The aim is to find, among 9 sheets that contain selenium, one with a band gap of 0.72 eV, within 0.03 eV. Candidates are calculated one after another with RPBE+D3 in GPAW.

Earlier calculations give the mean nearest-neighbour distance for each candidate, as listed below.

```
candidate,mean nearest-neighbour distance (Å)
Bi2Te2Se,3.0419
GeSn3Se4S4,2.5827
SnSeS,2.6582
GeSnSe2S2,2.5446
Ge3SnSe4S4,2.5251
InSbTe2Se,2.9513
SnSe2,2.7461
SbAsTe2Se,2.9029
GeSeS,2.5002
```

For sheets that contain selenium, earlier results show that the band gap is mostly larger where the mean nearest-neighbour distance is larger. This helps in choosing which candidate to try.

First comes Bi2Te2Se, with a band gap of 1.10 eV.

The result is above the target. A crystal with a smaller mean nearest-neighbour distance is next, SbAsTe2Se at 2.9029 Å, and it gives 0.73 eV.

The result meets the target value 0.72 eV. This crystal is the one sought, found after two runs.